The search covers 13 crystals that contain zirconium. Target: a density of states near the Fermi level of 0.272 states/eV per atom, tolerance 0.040 states/eV per atom. Each candidate is calculated separately with PW91 in GPAW. Candidate mean nearest-neighbour distances from earlier calculations are tabulated below.

```
candidate	structure	mean nearest-neighbour distance (Å)
Zr4AlInC2	P-6m2	2.5001
ZrVC2	R-3m	2.1853
ZrTaGe2	Pmm2	2.8007
Zr3TaAl2C2	P3m1	2.4351
Zr3VC4	Pm-3m	2.2953
ZrN	rock salt	2.2915
ZrTaSi2	P4/mmm	2.6239
ZrC	rock salt	2.3507
ZrTiN2	P-6m2	2.1973
Zr3HfC4	Pm-3m	2.3445
ZrNi2	cubic Laves	2.6035
ZrZn2	cubic Laves	2.7620
ZrBe5	P6/mmm	2.2524
```

For crystals that contain zirconium, earlier results show that those with a larger mean nearest-neighbour distance mostly have a higher density of states near the Fermi level. The next candidate is chosen on this basis. ZrN is calculated first. Its density of states near the Fermi level is 0.335 states/eV per atom. The last value is too high. Moving to a smaller mean nearest-neighbour distance, the next candidate is ZrTiN2, with 2.1973 Å. It gives 0.289 states/eV per atom. The target of 0.272 states/eV per atom is met by this crystal, and the search stops here.